So we have 11 tin-doped crystals to pick from. Target change in volume per atom: 2.4 %, tolerance 0.2 %. Calculations are r2SCAN+SOC in the unnamed plane-wave code, one crystal at a time. The table below shows the distance to the site's neighbours for each candidate. We have these from earlier calculations.

```
candidate  crystal structure                      defect  mean distance to neighbours (Å)
Ti3In               P6_3/mmc  Sn-doped, cell of 24 atoms                            2.935
Nb2GaC              P6_3/mmc  Sn-doped, cell of 32 atoms                            3.017
Ti2SbP              P6_3/mmc  Sn-doped, cell of 32 atoms                            2.840
AlCo2Si2               P-3m1  Sn-doped, cell of 45 atoms                            2.441
TaV2             cubic Laves  Sn-doped, cell of 24 atoms                            3.028
AlAgO2                  R-3m  Sn-doped, cell of 28 atoms                            2.055
Hf2Ti5N7                C2/m  Sn-doped, cell of 28 atoms                            2.187
CuPd               CsCl type  Sn-doped, cell of 32 atoms                            2.637
TiS                NiAs type  Sn-doped, cell of 36 atoms                            2.651
Ti2InN              P6_3/mmc  Sn-doped, cell of 32 atoms                            3.013
Al3Ni2                 P-3m1  Sn-doped, cell of 30 atoms                            2.741
```

For tin-doped crystals, a larger distance to the site's neighbours mostly goes with a smaller change in volume per atom. That is what earlier results show. So it guides our choice.

For Sn-doped Ti2SbP, the change in volume per atom is 0.1 %. That's our starting point. The value is too low, so we move to a smaller distance to the site's neighbours. We take Sn-doped Hf2Ti5N7 (2.187 Å) and get 2.4 %. That is within the tolerance of the target. So we have found it, after two runs.